### Search among films with (111) faces for a prescribed work function

PBEsol calculations in the unnamed plane-wave code are used to identify, among 16 films with (111) faces, a crystal whose work function equals 5.23 eV within 0.06 eV. One candidate is calculated at a time. The mean nearest-neighbour distance of each candidate, as known from earlier calculations, is listed in the following table.

```
candidate       crystal structure                     film  mean nearest-neighbour distance (Å)
NiSi2(111)               fluorite                   12.4 Å                                 2.31
CoSi2(111)               fluorite                   15.3 Å                                 2.29
LaCeAl6(111)                    –  10 Å, La at the surface                                 2.87
ScAl3(111)             Cu3Au type                   11.8 Å                                 2.84
Mn4Ni4N(111)                    –   8 Å, Ni at the surface                                 1.99
Al2Au(111)           antifluorite                    6.9 Å                                 2.57
PdRu3(111)             Cu3Au type                   13.1 Å                                 2.62
Ti2Co3Rh3(111)                  –   8 Å, Rh at the surface                                 2.48
Th3Y(111)              Cu3Au type                   11.5 Å                                 3.42
HfRh3(111)             Cu3Au type                    6.7 Å                                 2.70
Fe6PdPt(111)                    –   8 Å, Pd at the surface                                 2.55
Sc6In2O(111)                Fm-3m                    5.1 Å                                 2.40
YSn3(111)              Cu3Au type                    5.4 Å                                 3.25
Fe3Pt(111)             Cu3Au type                   10.6 Å                                 2.58
Ga2Au(111)           antifluorite                   10.5 Å                                 2.63
NaPb3(111)             Cu3Au type                   14.0 Å                                 3.35
```

In previous results for films with (111) faces, the mean nearest-neighbour distance and the work function tend to move in opposite directions, so a larger mean nearest-neighbour distance is taken to indicate a smaller work function when candidates are selected. A value of 3.69 eV is obtained for Th3Y(111), the first candidate. The value falls short of the target, so a candidate with a smaller mean nearest-neighbour distance is chosen. For Ti2Co3Rh3(111) (2.48 Å), 5.10 eV is obtained. Taking a straight line through the preceding two results, a mean nearest-neighbour distance near 2.39 Å is predicted. Among the remaining crystals, Sc6In2O(111) (2.40 Å) is nearest and yields 3.92 eV. The result for Sc6In2O(111) moves away from the target, contrary to the rule of thumb, indicating that mean nearest-neighbour distance alone does not determine the outcome. The search is continued. A smaller mean nearest-neighbour distance is sought next because the value is too low, and Mn4Ni4N(111), with a mean nearest-neighbour distance of 1.99 Å, gives 5.20 eV. With this value, the target of 5.23 eV is reached, and this crystal was taken as the answer after four runs.